The isotopically pure lattice thermal conductivity at 300 K of C (diamond) as a function of biaxial strain in the (001) plane

Calculations with PET-OMAD-S, run in UPET 0.3.1, were set up to find the biaxial strain in the (001) plane at which the isotopically pure lattice thermal conductivity at 300 K of C (diamond) reached 2439.63 W/(m K), give or take 30.00 W/(m K). Only a fixed set of settings was available for the simulations: -1.6, -0.8, 0, +0.8 and +1.6 %.

The search began at 0 %, which gave 2754.85 W/(m K). The value was above the target, but one run gave no direction, so the next was made at -0.8 %, giving 2927.97 W/(m K). The last two runs, joined by a straight line, pointed to roughly +1.46 %. At +1.6 %, the closest setting on offer, the result was 2438.43 W/(m K). The value was within the tolerance of the target, which ended the search after three runs.